Adjustment of pressure to reach a set Grüneisen parameter for BP (zinc blende)

For BP (zinc blende), the pressure giving a Grüneisen parameter of 0.67, to within 0.01, was sought through a series of calculations with PBEsol in VASP. The available settings were limited to 0, 5, 10 and 20 GPa, and no runs were made at other values.

Starting at 10 GPa, the calculation returned 0.60. Because the value was too low and the direction of change was not yet known, 0 GPa was tried next, with a result of 0.69. Next came 5 GPa, between 0 GPa and 10 GPa, whose results lay on either side of the target. It gave 0.64. The results for the neighbouring settings 0 GPa and 5 GPa lay on either side of 0.67, and both were outside the tolerance. The closest was 0.69, obtained with 0 GPa. Interpolating linearly between the two results gave about 2.0 GPa for the target.